**Solving for pressure: the density of Al5Cu4Ag3 (Cmm2)**

The task: find the pressure at which Al5Cu4Ag3 (Cmm2) has a density of 6.9 g/cm³, to within 0.1 g/cm³. We compute with PET-OMat-S in UPET. Only 0, 5, 10 and 20 GPa are available as settings for the runs.

We begin with 20 GPa. The result is 7.4 g/cm³.
The current result is too high. We use the fact that pressure raises the density and choose 10 GPa as the next setting. This run gives 6.9 g/cm³.
With this run the target 6.9 g/cm³ is met within the tolerance. The search is complete after two runs.